We are looking for a crystal among 10 crystals of space group F-43m with a longitudinal speed of sound of 5.85 km/s, give or take 0.10 km/s. Each candidate is calculated in turn with PET-OMat-S in UPET 0.3.1.

We start from the volume per atom of the candidates, which earlier calculations have already provided.

```
candidate	volume per atom (Å³)
GeSnO4	25.1
TiCo4W	12.1
SiGe5N8	9.9
LiInCo4Se8	20.0
MnGa4FeO8	11.2
TaReW2	16.3
Li2AlGaGe2	18.2
SrLiTiH6	12.6
Na4WMoO8	14.1
GdMgIr4	17.5
```

To choose among the candidates, we lean on earlier results for crystals of space group F-43m. In those, a larger volume per atom mostly came with a lower longitudinal speed of sound.

Starting with SrLiTiH6, we get 5.45 km/s. Too low, so the next candidate should have a smaller volume per atom. We take MnGa4FeO8 (11.2 Å³) and get 6.53 km/s. From the last two results, a straight line suggests a volume per atom of about 12.1 Å³. Among the remaining crystals, TiCo4W with 12.1 Å³ is closest. It gives 5.90 km/s. This is close enough to the target of 5.85 km/s, so the search ends with this crystal after three runs.